The question here is at which pressure the volume per atom of NiSi2 (fluorite) reaches 12.8 Å³, within 0.1 Å³. It is answered with PBEsol calculations in SIESTA. Calculations for this entry are available only at 0, 5, 10, 15 and 20 GPa.

At 0 GPa, the starting point, the calculation yields 13.2 Å³. The value so far is too high, and since pressure lowers the volume per atom, the next setting to try is 10 GPa, which gives 12.4 Å³.

A straight line through the last two runs reaches the target at about 5.0 GPa. The nearest available setting is 5 GPa, which gives 12.8 Å³. This meets the target of 12.8 Å³ within the tolerance, and the search is complete.